# Screening crystals that contain iridium for a wanted value of heat capacity at 300 K

Question: which of these 12 crystals that contain iridium reaches a heat capacity at 300 K of 24.16 J/(K·mol of atoms), within 0.10 J/(K·mol of atoms)? I answer it by calculating candidates one by one with PET-OMAD-S in UPET.

Known in advance is the mean atomic mass of each candidate, as follows.

| candidate | mean atomic mass (u) |
|---|---|
| Nb3Ir (Pm-3n) | 117.7 |
| PdIr (P4/mmm) | 149.3 |
| Hg2Ir (P4/mmm) | 197.8 |
| ScIr (CsCl type) | 118.6 |
| ScAl3Ir4 (Im-3m) | 111.8 |
| ScAlIr2 (P4/mmm) | 114.1 |
| IrW (Pmma) | 188.0 |
| LaIr2 (cubic Laves) | 174.5 |
| TiAlIrRu (F-43m) | 92.0 |
| NiIrSi4 (P4/mmm) | 60.5 |
| CuIr (P4/mmm) | 127.9 |
| Li2GaIr (F-43m) | 69.0 |

In earlier results for crystals that contain iridium, the heat capacity at 300 K is mostly higher when the mean atomic mass is higher. This tells me which candidate to try.

I begin with ScAl3Ir4 and get a heat capacity at 300 K of 22.76 J/(K·mol of atoms). The value is too low, so the next candidate is LaIr2, with a higher mean atomic mass of 174.5 u. It yields 24.85 J/(K·mol of atoms). Linear estimate: a mean atomic mass of about 153.8 u. Among the remaining crystals PdIr is closest, with 149.3 u, and I find 24.47 J/(K·mol of atoms). A straight line through the last two results puts the target at a mean atomic mass of about 128.7 u. Of the crystals left, CuIr comes nearest (127.9 u), and it gives 24.56 J/(K·mol of atoms). The value for CuIr moved the wrong way. The mean atomic mass is clearly not the only thing that counts, and I continue. To bring the value down I need a lower mean atomic mass, so I calculate Nb3Ir (117.7 u) and find 24.14 J/(K·mol of atoms). This crystal meets the requirement, and the search ends.